The question considered here is which thickness of a film with (100) faces gives SnSiO4 (P-42_1m) a mean nearest-neighbour distance of 1.6672 Å, to within 0.0040 Å. It is answered with rigid-ion Morse calculations carried out in LAMMPS. The set of settings at which calculations were possible is limited to 4.5, 6.8, 9.1 and 11.3 Å.

The search begins at 6.8 Å, where the value obtained is 1.6987 Å. Being too high, the first value calls for a second run, since the appropriate direction cannot be inferred from one result. At 11.3 Å, the value is 1.7482 Å. This step proved to be in the wrong direction, and the next calculation is made on the other side, at 4.5 Å. The value obtained is 1.6645 Å. Since this agrees with the target of 1.6672 Å to within the tolerance, the search concludes after three runs.

For reference, the table below lists every run discussed so far, arranged in the order of execution.

| thickness (Å) | mean nearest-neighbour distance (Å) |
|---|---|
| 6.8 | 1.6987 |
| 11.3 | 1.7482 |
| 4.5 | 1.6645 |